We are looking for a crystal among 11 crystals of space group Pmc2_1 whose lattice parameter a is 3.311 Å to within 0.010 Å. The lattice parameter a is calculated for one candidate after another, using LAK in VASP 6.6.1. The table below gives the known mean atomic mass of each candidate.

<table>
<tr><th>candidate</th><th>mean atomic mass (u)</th></tr>
<tr><td>TiPtSiGe</td><td>86</td></tr>
<tr><td>PdIrSi2</td><td>89</td></tr>
<tr><td>GaBPN</td><td>31</td></tr>
<tr><td>AlBPN</td><td>21</td></tr>
<tr><td>NiPdSi2</td><td>55</td></tr>
<tr><td>NiIrGe2</td><td>99</td></tr>
<tr><td>InAlN2</td><td>42</td></tr>
<tr><td>AuPTeI</td><td>121</td></tr>
<tr><td>AlSbN2</td><td>44</td></tr>
<tr><td>CoPdSi2</td><td>55</td></tr>
<tr><td>PdPtSi2</td><td>89</td></tr>
</table>

For crystals of space group Pmc2_1, earlier results show that the mean atomic mass and the lattice parameter a mostly rise together, so that a higher mean atomic mass goes with a larger lattice parameter a. We used this trend to pick the next candidate.

We begin the search with AuPTeI and obtain a lattice parameter a of 3.928 Å.

We need to bring the value down, so the next crystal should have a lower mean atomic mass. We pick GaBPN (31 u) and get 3.257 Å.

The last two results define a straight line, which meets the target at a mean atomic mass of about 38 u. Of the remaining candidates, InAlN2 with 42 u is nearest to this, and it gives 3.318 Å.

This crystal is therefore the one we set out to find, with 3.311 Å as the target, and no further candidates needed checking.